The task was to identify which of 14 crystals of space group Cmc2_1 has a band gap of 1.552 eV within 0.200 eV. The band gap was computed successively for individual candidates with GLLB-SC in GPAW. Structural relaxation had been carried out beforehand using PBE. The following table gives the known mean atomic mass of each candidate.

| candidate | mean atomic mass (u) |
|---|---|
| Al2InP3 | 43.6 |
| Zn3SO2 | 43.4 |
| ScAl2N3 | 23.5 |
| Al2InN3 | 35.1 |
| Al2GaP3 | 36.1 |
| HfGeTe4 | 126.9 |
| Rb2S3 | 53.4 |
| Al2GaN3 | 27.6 |
| Si2N2O | 20.0 |
| Zn2CdO3 | 48.5 |
| Zn3Te2Se | 88.4 |
| TaGaO4 | 52.4 |
| GaB2P3 | 30.7 |
| Zn2SnO3 | 49.6 |

Earlier results establish a tendency within crystals of space group Cmc2_1: those with a higher mean atomic mass mostly have a smaller band gap. The candidates were chosen with this in mind. The first candidate, Rb2S3, gives a band gap of 2.872 eV. With the value above the target, the search moved to Zn3Te2Se, a crystal with a higher mean atomic mass (88.4 u), which gives 1.648 eV. The result lies within the tolerance, and this crystal is therefore the one sought.